The question here is which of 11 films that contain cobalt has a density of states near the Fermi level of 0.55 states/eV per atom, within 0.03 states/eV per atom. The density of states near the Fermi level was calculated with PBEsol in GPAW, for one candidate at a time. The following table lists the mean nearest-neighbour distance of each candidate, taken from earlier calculations.

```
candidate	crystal structure	film	mean nearest-neighbour distance (Å)
Fe3Co2Ni(100)	Cmmm	3.8 Å	2.38
Co2AsI(11-20)	P-6m2	7.2 Å	2.37
Co2MoB4(001)	Immm	6.2 Å	1.93
TiAlCoCu(110)	Pmm2	6.5 Å	2.41
Co2NiSi6(11-20)	P-3m1	5.7 Å	2.29
Co2Cu2Ag(001)	C2/m	4.3 Å	2.43
Fe3Co(100)	Pmma	7.9 Å	2.41
CoB(100)	Pnma	7.6 Å	1.92
CoPdSiGe(001)	P2_1	14.1 Å	2.36
CrCo2Si(110)	Heusler	5.9 Å	2.35
CoNi2(0001)	CdI2 type	6.0 Å	2.42
```

Earlier results for films that contain cobalt show that those with a larger mean nearest-neighbour distance mostly have a higher density of states near the Fermi level. We use this to guide the choice of candidates.

Starting with TiAlCoCu(110), we obtain a density of states near the Fermi level of 0.96 states/eV per atom.

Since the result is too high, we moved to a smaller mean nearest-neighbour distance and calculated Co2NiSi6(11-20) (2.29 Å), obtaining 0.54 states/eV per atom.

With this result, the crystal is identified after two runs.